**Which of the crystals of four elements has the wanted minimum direct gap**

This section searches 9 crystals of four elements for a minimum direct gap of 0.506 eV, with a tolerance of 0.030 eV. The calculations use revPBE+D3(BJ) in Quantum ESPRESSO 7.5 and proceed candidate by candidate. The structures used here come from an earlier relaxation with PBE+D3(BJ).

The following table gives the known mean atomic mass of each candidate.

```
candidate   structure  mean atomic mass (u)
InBi3Se3S3        R3m                 107.5
AgBiH4O4         P2/m                  38.5
ZnBeTeSe         Pmm2                  70.2
AgSbH4O4         P2/m                  29.8
Ga3InSe3S        P3m1                  74.1
CdPbSeS          P3m1                 107.7
Ga4TeSe2S        P3m1                  74.6
MgPbSeS          P3m1                  85.6
MgZnAsI          P3m1                  72.9
```

Among crystals of four elements, a higher mean atomic mass has in earlier results mostly gone together with a smaller minimum direct gap. The search draws on this tendency.

For AgSbH4O4, the first candidate, the calculation yields 1.279 eV. This is too high, so a crystal with a higher mean atomic mass comes next. It is Ga4TeSe2S, with a mean atomic mass of 74.6 u, and it gives 0.680 eV. The last two results define a straight line. It reaches the target at a mean atomic mass of roughly 87.6 u, so MgPbSeS, at 85.6 u, is next. Its value is 0.490 eV. This lies within the tolerance. This crystal is the one that was sought.